### Screening of crystals that contain gallium for a target band gap

I wanted to find out which of 12 crystals that contain gallium had a band gap of 3.341 eV, within 0.090 eV. The candidates were calculated one at a time with rSCAN in VASP. The atomic positions and cell shapes came from an earlier relaxation with r2SCAN.

For all candidates, the mean atomic mass was already available, as shown in the table.

<table>
<tr><th>candidate</th><th>mean atomic mass (u)</th></tr>
<tr><td>YScGaN3 (Imm2)</td><td>40.93</td></tr>
<tr><td>Al5GaP4N2 (Cm)</td><td>29.71</td></tr>
<tr><td>Ga2In2Sb3As (Pm)</td><td>101.16</td></tr>
<tr><td>Ga2SbAs (P3m1)</td><td>84.03</td></tr>
<tr><td>GaAlSb2 (Cm)</td><td>85.06</td></tr>
<tr><td>Al3Ga3AsP5 (P3m1)</td><td>43.33</td></tr>
<tr><td>Al2GaBSb4 (Cm)</td><td>77.69</td></tr>
<tr><td>AlGaIn4As6 (Cm)</td><td>83.79</td></tr>
<tr><td>YSc6GaN8 (C2)</td><td>33.78</td></tr>
<tr><td>GaIn3Te2S2 (F222)</td><td>91.69</td></tr>
<tr><td>ScAl2GaO6 (Imm2)</td><td>26.46</td></tr>
<tr><td>Al2Ga3InN6 (Cm)</td><td>38.50</td></tr>
</table>

Since earlier results for crystals that contain gallium mostly paired a higher mean atomic mass with a smaller band gap, this was used to decide which candidate to try. The search began with AlGaIn4As6. Its band gap came out as 0.419 eV. Since the result was below the target, I moved to a lower mean atomic mass and took ScAl2GaO6 (26.46 u). This gave 3.320 eV. This crystal was therefore the one sought, found after two runs.